Aim of these runs: find the strain along [010] under uniaxial stress at which the mean nearest-neighbour distance of HfO2 (Pca2_1) comes to 2.0360 Å within 0.0008 Å. Method: r2SCAN, program: VASP. I can only run the calculations at -3, -2, -1 and 0 %.

The first setting I try is 0 %. Result: 2.0522 Å.

Stretching a crystal usually moves its atoms apart. With the current value too high, that points me to −2 %, and the run there gives 2.0411 Å.

From a straight line through the last two runs the target should lie at about −2.9 %. At −3 %, the closest I can use, I get 2.0359 Å.

That is within the tolerance, so I stop here after three runs.

The table below gives every run in the order it was made.

| strain (%) | mean nearest-neighbour distance (Å) |
|---|---|
| 0 | 2.0522 |
| −2 | 2.0411 |
| −3 | 2.0359 |